Using r2SCAN+D3(BJ) in the unnamed code, we searched for the share of S replaced by Te that brings the lattice parameter c of ZnS (wurtzite) to 6.264 Å, with a tolerance of 0.010 Å. The calculations could only be carried out at 0, 5.56, 12.5 and 25 %, so the answer has to be read from these settings.

The search opened with a run at 25 %, which gave 6.433 Å.

After the first run, made at an extreme of the range, came out too high, the direction of the search was fixed, and the following run at 5.56 % produced 6.262 Å.

This lies within the tolerance, so the search ended here after two runs.